The target is a maximum zone-centre phonon frequency without LO shift of 157.7 cm⁻¹, with a tolerance of 8.0 cm⁻¹, among 11 crystals of space group R3m. Each candidate is calculated in turn with rev-vdW-DF2 in CP2K. Known values of mean atomic mass for all candidates are listed here.

| candidate | mean atomic mass (u) |
|---|---|
| GeSb2Te2Se2 | 104 |
| LiGaTe2 | 83 |
| GeSnS2 | 64 |
| GaInSbAs | 95 |
| ReSeS | 99 |
| GeBiSbTe4 | 131 |
| Zn2Cd2Te3Se | 102 |
| GeSnTe2 | 112 |
| Sb2Te2S | 106 |
| SnBiSbTe4 | 137 |
| GeSb2Te3Se | 111 |

The choice of candidates follows a pattern seen in earlier results for crystals of space group R3m: a higher mean atomic mass mostly comes with a lower maximum zone-centre phonon frequency without LO shift.

The first candidate is GeSnS2, and its maximum zone-centre phonon frequency without LO shift comes out as 236.6 cm⁻¹. The result exceeds the target. Moving to a higher mean atomic mass, the next candidate is LiGaTe2 (83 u), which gives 391.2 cm⁻¹. Contrary to the rule of thumb, LiGaTe2 took the value further from the target. Clearly mean atomic mass does not decide everything, and the search continues. Since the value is above the target, a candidate with a higher mean atomic mass is chosen: SnBiSbTe4, at 137 u. Its result is 153.7 cm⁻¹. With this result, the search has found its crystal.